Among 9 films with (110) faces that contain iodine, we look for one whose electron affinity is 4.458 eV, give or take 0.100 eV, using r2SCAN in VASP to calculate one candidate after another.

The table shows the band gap for every candidate, taken from earlier calculations.

| candidate | crystal structure | film | band gap (eV) |
|---|---|---|---|
| CuI(110) | zinc blende | 10.5 Å | 2.02 |
| TlPbI3(110) | Cmcm | 4.4 Å | 1.91 |
| TlI(110) | CsCl type | 8.9 Å | 2.09 |
| NaI(110) | rock salt | 11.3 Å | 3.92 |
| Rb2ICl(110) | P4/mmm | 8.8 Å | 4.30 |
| CsTlICl(110) | P4mm | 6.8 Å | 3.88 |
| RbKIBr(110) | P4/mmm | 6.9 Å | 4.81 |
| Cs2IBr(110) | P4/mmm | 15.5 Å | 4.36 |
| Li3ICl2(110) | I4/mmm | 5.5 Å | 5.92 |

A pattern from earlier results for films with (110) faces that contain iodine helps here: those whose band gap is larger mostly have an electron affinity that is smaller.

For CuI(110), the first candidate, the result is 2.796 eV. The value is below the target, so the next choice is TlPbI3(110), with a smaller band gap of 1.91 eV, and it gives 4.395 eV. This is the crystal the search was looking for, found after two runs.